For SiC (P6_3mc), the biaxial strain in the (0001) plane is varied until the band gap reaches 3.91 eV within 0.01 eV. All runs use PBE0 in PySCF. Before these calculations, all structures had been relaxed with PBE. Runs are available only at the following settings: -2.4, -1.6, -0.8 and 0 %.

At 0 %, the first run yields 4.08 eV. With the first run at an end of the range and its value too high, only one direction is left to explore. The workflow continues with −0.8 %: 4.04 eV. The result moved toward the target but fell short, so the next run is at −1.6 %, further on. It gives 3.98 eV. The linear estimate from the last two runs is about −2.53 %. The run at −2.4 %, the closest available setting, gives 3.91 eV. That lies within the tolerance, which ends the search.